Which of 10 crystals of three elements has a density of 5.61 g/cm³ within 0.20 g/cm³? Candidates are calculated one after the other with GFN1-xTB in tblite. The table below gives the mean atomic mass for each candidate.

```
candidate,mean atomic mass (u)
Cu2HgI4 (I-42m),119.33
Ag2BrCl (R-3m),82.77
In4P3N (P-43m),70.78
Ge5Sn2C (R3m),76.57
Si3Ge2C (Imm2),40.25
GaAlP2 (Pmn2_1),39.66
Si4Ge3C (P-43m),42.78
W2SeS3 (Pmc2_1),90.47
NbMo3Se8 (Pmm2),84.38
Al8SbP7 (R3m),34.65
```

For crystals of three elements, earlier results indicate that a higher mean atomic mass mostly goes with a higher density. The next candidate is chosen on this basis. Si4Ge3C is calculated first and gives 3.65 g/cm³. Too low. Moving to a higher mean atomic mass, the next run is In4P3N (mean atomic mass 70.78 u), with a result of 4.85 g/cm³. Fitting a straight line to the last two points, the target corresponds to a mean atomic mass near 88.51 u. W2SeS3, at 90.47 u, is the nearest candidate left and yields 8.62 g/cm³. The linear estimate is a mean atomic mass of about 74.75 u. Among the candidates not yet calculated, Ge5Sn2C is closest with 76.57 u. It gives 5.62 g/cm³. With this result the target of 5.61 g/cm³ is met. This is the crystal sought.